The question here concerns CdHgTeSe (Pmm2): for what biaxial strain in the (010) plane is its density equal to 6.793 g/cm³, within 0.020 g/cm³? I address it with PET-MAD-S 1.6, as implemented in UPET 0.3.1. Calculations are available only at the following settings: -4.5, -3, -1.5 and 0 %.

The first run, at 0 %, gives 6.683 g/cm³. The search has so far produced a value that is too low. As stretching a crystal usually lowers its density, the setting to try next is -3 %. Its result is 6.891 g/cm³. Drawing a straight line through the two most recent points, I expect the target at about -1.6 %. The nearest setting I can use is -1.5 %, giving 6.783 g/cm³. This lies within the tolerance of the target, so I end the search here, after three runs.